## Selection of a crystal with a required change in volume per atom from indium-doped crystals

The question addressed here is which of 12 indium-doped crystals reaches a change in volume per atom of 1.164 %, with a tolerance of 0.100 %. It is answered by calculating the change in volume per atom with SevenNet-0 in SevenNet, candidate by candidate.

The table below shows the distance to the site's neighbours of each candidate, as obtained in earlier calculations.

```
candidate   crystal structure                      defect  mean distance to neighbours (Å)
Si3GeO8                  Pmmm  In-doped, cell of 48 atoms                           2.0756
Li5Tl2                   R-3m  In-doped, cell of 28 atoms                           3.0621
AlGa5N6                    Cm  In-doped, cell of 48 atoms                           2.1207
Si9Ge                     R3m  In-doped, cell of 30 atoms                           2.5638
Zn3SeS2                    R3  In-doped, cell of 24 atoms                           2.5649
MgO                 rock salt  In-doped, cell of 32 atoms                           2.3079
Ru4Si3Ge                   R3  In-doped, cell of 32 atoms                           2.8411
GaAlSb2                    Pm  In-doped, cell of 24 atoms                           2.8275
HgCdTe2                   R3m  In-doped, cell of 28 atoms                           2.8841
LaAl3Au                  I4mm  In-doped, cell of 25 atoms                           2.7725
SiGe5Sn3C9               P31m  In-doped, cell of 36 atoms                           2.1793
ZnHgTeSe                  R3m  In-doped, cell of 28 atoms                           2.7323
```

Earlier results for indium-doped crystals show that those with a larger distance to the site's neighbours mostly have a smaller change in volume per atom. This trend guides the choice of the next candidate. Calculated first, In-doped MgO gives a change in volume per atom of 4.723 %. Too high, so In-doped Li5Tl2 is tried next, with a larger distance to the site's neighbours of 3.0621 Å. Its result is -0.303 %. A linear estimate from the two most recent results places the target near a distance to the site's neighbours of 2.8420 Å. The closest remaining candidate is In-doped Ru4Si3Ge (2.8411 Å), which yields 1.187 %. The result is within the tolerance, and the search ends with this crystal.